Screening of crystals of three elements for entropy at 298 K

This memo describes a search among 12 crystals of three elements for one with an entropy at 298 K of 20.2 J/(K·mol of atoms), within 1.0 J/(K·mol of atoms). Candidates are calculated one by one with PBEsol in VASP 6.6.1.

Earlier calculations provide the volume per atom for each candidate. These values are given in the following table.

```
candidate     structure  volume per atom (Å³)
ScAuSi     half-Heusler                  19.1
YVO4           I4_1/amd                  13.1
TiTa3C4          P4/mmm                  10.7
Y4Cd3Hg           Im-3m                  24.9
Be4Se3S           P-43m                  16.2
KTcO4            I4_1/a                  16.8
Sc2CdSe4            I-4                  28.6
Hf3TaB8          P6/mmm                   9.5
GaInSb2           P-4m2                  31.6
KHgAs          P6_3/mmc                  29.5
InNiBi     half-Heusler                  21.3
NaInSi           P4/nmm                  24.2
```

Among crystals of three elements, a larger volume per atom has in earlier results mostly gone with a higher entropy at 298 K. The choice of candidates is guided accordingly. Starting with GaInSb2, the calculation yields an entropy at 298 K of 41.9 J/(K·mol of atoms). With the result too high, a candidate with a smaller volume per atom is selected, namely ScAuSi at 19.1 Å³. It yields 30.4 J/(K·mol of atoms). The result lies above the target, so TiTa3C4 is taken next because of its smaller volume per atom of 10.7 Å³. It gives 18.5 J/(K·mol of atoms). The linear estimate based on the last two results corresponds to a volume per atom of approximately 11.9 Å³. The next candidate is therefore YVO4, with 13.1 Å³, which gives 19.2 J/(K·mol of atoms). This crystal matches the target of 20.2 J/(K·mol of atoms) within the tolerance. The search ends after four runs.